From a set of 8 crystals that contain copper, a crystal with a transverse speed of sound of 2.0 km/s (tolerance 0.1 km/s) is sought. The calculations are carried out with EAM in LAMMPS 22 Jul 2025, for one candidate at a time. Each candidate is listed below with its previously known mean atomic mass.

```
candidate   structure  mean atomic mass (u)
Al3Cu3Ag          R3m                  54.2
Ti2Al2Cu          R3m                  42.6
CoCuAu2Pd2         Pm                 121.5
CoCu5          P4/mmm                  62.8
Co2Cu       CdI2 type                  60.5
NiCu6            C2/m                  62.9
AlCu2Ag           R3m                  65.5
TiCu             P3m1                  55.7
```

For crystals that contain copper, previous results show a tendency for the transverse speed of sound to be lower where the mean atomic mass is higher. This is used to guide the search.

The search begins with CoCuAu2Pd2, for which the calculated transverse speed of sound is 1.8 km/s.

With the value too low, AlCu2Ag is chosen next for its lower mean atomic mass of 65.5 u. The calculation returns 2.1 km/s.

This is close enough to the target of 2.0 km/s, and the search concludes with this crystal after two runs.